The task: find the pressure at which GeSnO4 (Cmmm) has a maximum zone-centre phonon frequency without LO shift of 785.73 cm⁻¹, give or take 3.00 cm⁻¹. Calculations with SevenNet-l3i5, run in SevenNet, will answer it. You cannot pick any value you like here. Runs are possible at 0, 2.5, 5 and 7.5 GPa, and at no other settings.

The first calculation, at 5 GPa, gives 780.78 cm⁻¹.

Since the result is too low and a single run cannot show the direction, we try 0 GPa next, which gives 751.05 cm⁻¹.

The last step went the wrong way, so the next run is on the other side, at 7.5 GPa. It gives 794.73 cm⁻¹.

No setting gives a result within the tolerance. The two neighbours 5 GPa and 7.5 GPa have results on either side of the target of 785.73 cm⁻¹, and 5 GPa is the closer of them with 780.78 cm⁻¹. A straight line between the two results would meet the target at about 5.9 GPa.